### A screen of crystals that contain yttrium for a chosen shear modulus

Among 12 crystals that contain yttrium, we look for a shear modulus of 28 GPa. A deviation of up to 4 GPa is accepted. Candidates are calculated one by one with PET-OMat-S, using UPET. From earlier calculations, the volume per atom of each candidate is known:

| candidate | structure | volume per atom (Å³) |
|---|---|---|
| YSc3InN5 | R3m | 12.5 |
| YInAg | I4mm | 23.7 |
| Y4Ti2MnCuO12 | P-1 | 11.8 |
| YAlIn2N4 | Pm | 15.2 |
| YSc4N5 | I4/m | 12.2 |
| YAu | CsCl type | 23.4 |
| Y3ScAu4 | Im-3m | 22.5 |
| Y2Sc2Si3 | P-6m2 | 25.5 |
| YVPb2O6 | Amm2 | 16.2 |
| YScN2 | P-3m1 | 13.1 |
| YAl2SiGe | P3m1 | 20.6 |
| YMgBiSb | P4/nmm | 27.1 |

Earlier results for crystals that contain yttrium give a useful rule. A larger volume per atom mostly comes with a lower shear modulus. So the volume per atom guides the choice.

We calculate YScN2 first. It gives 129 GPa. This is too high. So the next crystal should have a larger volume per atom. We take Y2Sc2Si3, with volume per atom 25.5 Å³. It gives 22 GPa. From a straight line through the two most recent points, a volume per atom of about 24.8 Å³ is expected to meet the target. Among those left, YInAg (23.7 Å³) is nearest, and its result is 22 GPa. This is too low. So the next crystal should have a smaller volume per atom. We take Y3ScAu4, with volume per atom 22.5 Å³. It gives 26 GPa. This is the crystal we wanted. It took four runs.